At which pressure does the mean nearest-neighbour distance of CsPbI2Cl (Pmmm) reach 3.1358 Å, within 0.0080 Å? We answer this with PBE calculations in VASP. Keep in mind that runs can be done at 0, 1, 2, 3 and 4 GPa and nowhere in between.

We start at 0 GPa and get 3.2875 Å. The current value is too high. Since pressure usually brings the atoms closer together, we choose 2 GPa, and the result is 3.1936 Å.

A straight line through the last two runs reaches the target at about 3.2 GPa. The nearest available setting is 3 GPa, which gives 3.1595 Å. Draw a straight line through the last two results: it hits the target near 3.7 GPa. The nearest setting we can use is 4 GPa, and it gives 3.1306 Å. So the answer is 4 GPa, where the result is 3.1306 Å. That took four runs.